We are looking among 15 crystals that contain cadmium for one with a bulk modulus of 53.38 GPa, to within 3.00 GPa. Each candidate is calculated separately with MACE-MPA-0 in MACE 0.3.16.

For each candidate, the mean nearest-neighbour distance is known from earlier calculations and is given in the following table.

```
candidate            mean nearest-neighbour distance (Å)
Zn3CdSn2O8 (Pm)                                     2.02
ZnCdO2 (P-6m2)                                      2.17
Cd6SeS5 (P-3m1)                                     2.77
Zn2Cd2GeSnO8 (Pmm2)                                 2.02
Zn4CdO5 (Cm)                                        2.02
GaCd2Ni3 (P4/mmm)                                   2.60
ZnCd3SeS3 (Amm2)                                    2.48
Mg2Zn2CdSe5 (Imm2)                                  2.56
NaGaCd2 (F-43m)                                     3.09
Li2CdSiO4 (Pmn2_1)                                  1.81
MgZn2CdO4 (C2)                                      2.01
CdSnS2 (P4/mmm)                                     2.83
MgZn2CdO4 (R3m)                                     2.02
Cd3PbS4 (Pm-3m)                                     2.82
LaCd2SbO6 (R-3)                                     2.11
```

For crystals that contain cadmium, earlier results show a bulk modulus that is mostly lower where the mean nearest-neighbour distance is larger. We let this guide which candidate to try.

1. For MgZn2CdO4 (C2), the first candidate, the bulk modulus is 97.29 GPa.
2. Too high. The next candidate is ZnCd3SeS3, with a larger mean nearest-neighbour distance of 2.48 Å, and it gives 51.43 GPa.

ZnCd3SeS3 gives 51.43 GPa, within tolerance. We needed two runs to find it.